We need the biaxial strain in the (001) plane that brings the mean nearest-neighbour distance of Mg6SnTe3S4 (Immm) to 2.653 Å, within 0.001 Å. Runs are made with PBEsol in VASP. The run grid is fixed at -0.5, 0, +0.5 and +1 %. Points between these settings cannot be run.

First run, at 0 %: 2.659 Å. It is known that stretching a crystal usually moves its atoms apart. The value is too high, so -0.5 % is the next setting. It gives 2.653 Å. That meets the target of 2.653 Å within the tolerance. No further runs are needed.